At what pressure does B2SbAs (P-4m2) reach a density of 5.8 g/cm³, to within 0.1 g/cm³? To find out, we run PET-OMat-S calculations in UPET 0.3.1 at several settings. Only the following settings are available for runs: 0, 4, 8 and 12 GPa.

At 0 GPa, the first calculation comes out at 5.6 g/cm³.
The result so far is too low. Since pressure raises the density, the next run moves to 4 GPa, which gives 5.8 g/cm³.
That is close enough to 5.8 g/cm³, and the search ends after two runs.